Using VASP with PBE+U, the formation energy is calculated for one of 12 crystals that contain silver after another, until one comes within 0.06 eV/atom of -2.70 eV/atom. The mean atomic mass of each candidate is already known and listed below.

| candidate | mean atomic mass (u) |
|---|---|
| NiCu2AgF7 (P-1) | 39 |
| Ni2AgAuF7 (Imma) | 50 |
| Mn2InAgO6 (C2/c) | 43 |
| GdAgRh (Pnma) | 123 |
| Ni2Cu3AgF12 (Cmmm) | 36 |
| FeCo4AgO8 (R3m) | 38 |
| Na3V2Ag2F13 (C2/m) | 32 |
| VCrAgO5 (Pmn2_1) | 36 |
| Ti2V6AgO13 (P1) | 33 |
| RbCrAgF6 (Imma) | 40 |
| MnAg5F8 (P-1) | 53 |
| CsVAgF6 (Imma) | 45 |

Among crystals that contain silver, a higher mean atomic mass has mostly gone with a higher formation energy in earlier results. That is a useful guide for picking the next candidate.

The first candidate is Ni2AgAuF7, and its formation energy comes out as -1.75 eV/atom. To bring the value down, a crystal with a lower mean atomic mass is needed. Na3V2Ag2F13, with a mean atomic mass of 32 u, gives -2.66 eV/atom. This crystal is within the tolerance, and the search is complete.